**The biaxial strain in the (010) plane at which Li2Pd7Pt7 (Cm) reaches the density I was after**

For Li2Pd7Pt7 (Cm), I searched for the biaxial strain in the (010) plane that sets its density to 14.41 g/cm³, within 0.03 g/cm³, using PET-OMat-S in UPET 0.3.1. I could only run the calculations at -1.6, -0.8, 0, +0.8 and +1.6 %, so the answer has to come from those settings.

I began with −1.6 %, which gives 14.93 g/cm³. So far the value was too high. It is well established that stretching a crystal usually lowers its density, so the next setting to try was −0.8 %, and it gave 14.82 g/cm³. By a straight line through the last two points, the target should lie around +2.18 %. At +1.6 %, the nearest setting, the result is 14.41 g/cm³. Since this is within the tolerance, there was no need for another run.